**Searching crystals of two elements for a chosen elastic constant C11**

The aim is to find, among 14 crystals of two elements, a crystal with an elastic constant C11 of 314.97 GPa, allowing 10.00 GPa. Calculations with AM05 in SIESTA are done for one candidate after another. Each candidate's mean nearest-neighbour distance is known from earlier calculations. These values are shown below.

```
candidate,structure,mean nearest-neighbour distance (Å)
LiAl,Fd-3m,2.7401
Na2Se,Pn-3m,2.7176
TiO,Pm-3m,2.0206
NbAs,I4_1md,2.6087
HfAu,CsCl type,2.9033
NbN,I4_1md,2.2071
AlCo,CsCl type,2.4476
NiCu2,fluorite,2.3313
LaS,rock salt,2.9183
Fe3Au,Cu3Au type,2.6233
CdTe,wurtzite,2.8365
Mg2Sn,antifluorite,2.9322
CsI,CsCl type,3.9703
Ti2Ni,antifluorite,2.4923
```

Earlier results give a useful pointer here: among crystals of two elements, those with a larger mean nearest-neighbour distance tend, in most cases, to have a lower elastic constant C11. A first calculation on HfAu yields 167.82 GPa. As the value is too low, the next candidate should have a smaller mean nearest-neighbour distance. For Ti2Ni, with 2.4923 Å, the calculation gives 178.33 GPa. Since the value is too low, we move to a crystal with a smaller mean nearest-neighbour distance, namely NbN at 2.2071 Å. Its result is 744.31 GPa. Drawing a straight line through the two most recent results, the target corresponds to a mean nearest-neighbour distance of roughly 2.4234 Å. Of the candidates left, AlCo (2.4476 Å) is nearest, and its result is 306.20 GPa. That crystal meets the target within the tolerance, so the search concludes here, having taken four runs.